# Setting the uniaxial stress of AgMo5 (P2/m) through the strain along [001] under uniaxial stress

Which strain along [001] under uniaxial stress gives AgMo5 (P2/m) a uniaxial stress of 1.9 GPa, within 0.4 GPa? Runs with MACE-MPA-0 in MACE settle the question. Calculations are available only at the following settings: -2, -1, +1 and +2 %.

At +2 %, the first run yields 3.6 GPa. Because more stretching needs more tensile stress and the value so far is too high, -1 % is the setting to try next. It gives -2.0 GPa. By a linear estimate, the target lies at about +1.1 %. The next run uses the nearest available setting, +1 %, and gives 1.9 GPa. With this value inside the tolerance, the search is complete after three runs.